I want to know at what pressure the change in volume per atom of Al (fcc) comes to −3.7 %, within 0.4 %, and I determine this from EAM calculations run in LAMMPS 22 Jul 2025. I can run the calculation at 3, 6, 9 and 12 GPa and at no other setting.

The first run, at 6 GPa, gives −6.4 %. The value is below the target. With only one point I cannot tell which way to move, so I ran a second calculation at 12 GPa, which gives −11.2 %.

A straight line through the last two runs reaches the target at about 2.6 GPa. The nearest available setting is 3 GPa, which gives −3.5 %. That meets the target within tolerance. I ended the search after three runs.